### Setting the lattice parameter c of ZnAlAsSe (R3m) by varying the share of As replaced by Sb

Which share of As replaced by Sb gives ZnAlAsSe (R3m) a lattice parameter c of 19.8045 Å, within 0.0400 Å? We address this with PBEsol calculations in the unnamed plane-wave code. Calculations are available only at 0, 33.3, 66.7 and 100 %.

The initial setting is 100 %. It yields 20.2895 Å. The opening run, at an extreme setting, returns too high a value. This leaves settings on one side only. With 33.3 %, the result is 19.7880 Å. It matches 19.8045 Å within the tolerance. The search ends after two runs.